Selecting the share of Co replaced by Ni for a given maximum atomic spin moment in MnFe2Co (P4mm)

The aim is to determine the share of Co replaced by Ni at which the maximum atomic spin moment of MnFe2Co (P4mm) reaches 3.439 μB to within 0.002 μB. The question is addressed through calculations with r2SCAN in VASP. Runs were possible at 0, 25, 50, 75 and 100 % only, and the discussion below is confined to these settings.

A first run is made at 25 %, yielding 3.404 μB. The value lies below the target. To establish the direction of the dependence, the calculation is repeated at 0 %, where the result is 3.398 μB.

The previous step took the value further from the target. Reversing direction, a run at 50 % yields 3.433 μB. The last step moved the value in the right direction but not far enough. The next calculation is therefore made further on, at 75 %, and gives 3.439 μB. With this result, the target of 3.439 μB is met within the tolerance, and the search concludes after four runs.